Sought here is the pressure that gives GaB7P4N4 (Pmm2) a volume per atom of 11.94 Å³ within 0.06 Å³. The values come from GFN1-xTB in tblite 0.8.0. At settings other than 0, 1, 2 and 3 GPa, no runs can be done.

At 1 GPa, the first run gives 12.28 Å³.

It is known that pressure lowers the volume per atom. With the current value too high, that points to 2 GPa, and the run there gives 11.91 Å³.

This falls within the tolerance, so the search for 11.94 Å³ ends with two runs.

By interpolation, the setting for exactly 11.94 Å³ is roughly 1.92 GPa.